# Finding a desired band gap among crystals of space group R-3

The goal is a band gap of 2.919 eV, within 0.200 eV. We test 9 crystals of space group R-3 one by one, using RPBE in SIESTA 5.4.2. Structural relaxation was done separately, with PBEsol.

We already know the mean atomic mass of all candidates. The table shows it.

<table>
<tr><th>candidate</th><th>mean atomic mass (u)</th></tr>
<tr><td>LaMg2TaO6</td><td>46.45</td></tr>
<tr><td>La2AlFeO6</td><td>45.66</td></tr>
<tr><td>La2AlRuO6</td><td>50.19</td></tr>
<tr><td>La2ScAlO6</td><td>44.58</td></tr>
<tr><td>ZnSnO3</td><td>46.42</td></tr>
<tr><td>Ge</td><td>72.63</td></tr>
<tr><td>CdSnO3</td><td>55.82</td></tr>
<tr><td>AlRuBi2O6</td><td>64.20</td></tr>
<tr><td>CaSnO3</td><td>41.36</td></tr>
</table>

The choice follows a trend from earlier results for crystals of space group R-3: where the mean atomic mass is higher, the band gap is mostly smaller. We start with La2AlRuO6. It gives 0.000 eV. Below the target, the search moves to a lower mean atomic mass and takes La2ScAlO6 (44.58 u). This gives 4.409 eV. A straight line gives about 46.48 u for the mean atomic mass. Among the remaining crystals, LaMg2TaO6 (46.45 u) is nearest. The result is 4.371 eV. We report a negative result. Based on the data and the selection rule, the sought crystal should have a mean atomic mass from 46.45 u to 50.19 u. The remaining candidates all lie outside this interval. LaMg2TaO6 came closest, with 4.371 eV.